Calculations with PBE in SIESTA were used to find the share of N replaced by P at which the lattice parameter c of BN (wurtzite) came to 4.917 Å, to within 0.060 Å. Runs were available for 0, 16.7, 66.7, 83.3 and 100 %, and only for these.

Starting at 83.3 %, the calculation returned 5.160 Å. The value was above the target. With one run only the direction was unknown, so 16.7 % was tried next, giving 4.443 Å. The straight line through the last two points crossed the target at about 61 %. At 66.7 %, the nearest setting, the result was 4.958 Å. This lay close enough to 4.917 Å, and the search was ended after three runs.